**Searching crystals that contain nitrogen for a target Young's modulus**

Which of 13 crystals that contain nitrogen has a Young's modulus of 186.78 GPa, within 9.00 GPa? Each candidate is calculated in turn. The calculations use PBE in VASP 6.6.1. The volume per atom of every candidate is known from earlier calculations. It is listed below.

```
candidate     structure  volume per atom (Å³)
ScN         zinc blende                14.661
Sc2GaN3           P-3m1                10.943
YSc2N3           I4/mmm                12.701
Sc2Al2InN5         C2/m                10.652
Ti3TlN            Pm-3m                14.941
ScAlGa2N4          P3m1                12.190
ScGa3N4           Pm-3m                10.353
TaVN2              Pmm2                 9.877
TaNbN            P4/nmm                13.247
Cu3Ag3N2          P-4m2                17.079
La3InN            Pm-3m                27.138
Mg4SnN4           P-43m                13.423
ScAl2GaN4            Pm                11.880
```

Among crystals that contain nitrogen, a larger volume per atom mostly goes with a lower Young's modulus. Earlier results show this. The choice of candidate follows from it.

The first candidate is ScAl2GaN4. Its Young's modulus comes out at 210.47 GPa.

Too high. The next pick is YSc2N3, whose volume per atom is larger, at 12.701 Å³. The result is 324.84 GPa.

Against the rule of thumb, YSc2N3 moved the value away from the target. The volume per atom does not settle everything. The search carries on. A result above the target was obtained, so Ti3TlN was selected, having a larger volume per atom of 14.941 Å³. The calculation gave 102.35 GPa.

Linear estimate: the target lies at a volume per atom of about 14.091 Å³. Among those left, ScN is closest, with 14.661 Å³. It gives 122.12 GPa.

The value falls short. A smaller volume per atom should help. TaNbN has 13.247 Å³ and gives 279.96 GPa.

Drawn straight through the last two results, the line meets the target near 14.082 Å³ in volume per atom. Mg4SnN4 comes nearest of the rest, at 13.423 Å³. The value is 187.63 GPa.

This is the crystal sought. The search is complete.